# Tuning the product of resistivity and mean free path of ReO3 (ReO3 type) by pressure

At which pressure does the product of resistivity and mean free path of ReO3 (ReO3 type) reach 12.78 ×10⁻¹⁶ Ω m², within 0.02 ×10⁻¹⁶ Ω m²? Calculations with PBEsol in Quantum ESPRESSO answer the question. Calculations are available only at 0, 5, 10 and 15 GPa.

The calculation at 0 GPa, the first in the series, gives 13.08 ×10⁻¹⁶ Ω m². The search began at the end of the range of settings, where the result came out too high. This leaves settings on one side only. With 5 GPa the calculation gives 12.92 ×10⁻¹⁶ Ω m². On a straight line through the last two runs, the target falls at roughly 9.4 GPa. The next run is therefore at 10 GPa, which gives 12.78 ×10⁻¹⁶ Ω m². That is close enough to the target of 12.78 ×10⁻¹⁶ Ω m², and the search stops here.